Tuning the density of Cd3HgTe4 (Pm) by strain along [010] under uniaxial stress

It is to be determined at which strain along [010] under uniaxial stress the density of Cd3HgTe4 (Pm) reaches 5.925 g/cm³, within 0.005 g/cm³. This is answered by calculations with SevenNet-0 in SevenNet 0.13.0. The available settings are limited to -3, -1.5, 0, +1.5 and +3 %, and no runs are possible at other values.

The first run is made at 0 % and gives 5.949 g/cm³. The next setting is +3 %, since the value so far is too high and stretching a crystal usually lowers its density. The run with +3 % returns 5.907 g/cm³. From a linear estimate based on the last two results, the target is expected near +1.7 %. The closest setting that can be used is +1.5 %, where 5.926 g/cm³ is obtained. This is within the tolerance around the target of 5.925 g/cm³, and the search is ended after three runs.

For reference, all runs are tabulated below in order of execution.

```
strain (%)  density (g/cm³)
0                     5.949
3                     5.907
1.5                   5.926
```